The biaxial strain in the (0001) plane is varied until the density of ReWMo2S8 (P3m1) equals 6.647 g/cm³ to within 0.020 g/cm³. Each run is a calculation with PBE+D3(BJ) in GPAW 26.7.0. Runs can be carried out at -2, -1, 0, +1 and +2 % only.

A first calculation is carried out at 0 %. It gives 6.591 g/cm³. At this stage the result is too low. It is known that stretching a crystal usually lowers its density. The search therefore moves to −2 %, where the calculated value is 6.782 g/cm³.

The straight line through the two latest results crosses the target at about −0.6 %. Accordingly, the next run is made at −1 %, the closest available setting. It gives 6.686 g/cm³. For the neighbouring settings −1 % and 0 %, the calculated values enclose the target of 6.647 g/cm³. Neither is within the tolerance, so the search closes without a result. The closest value, 6.686 g/cm³, belongs to −1 %, and a linear estimate places the target near −0.6 %.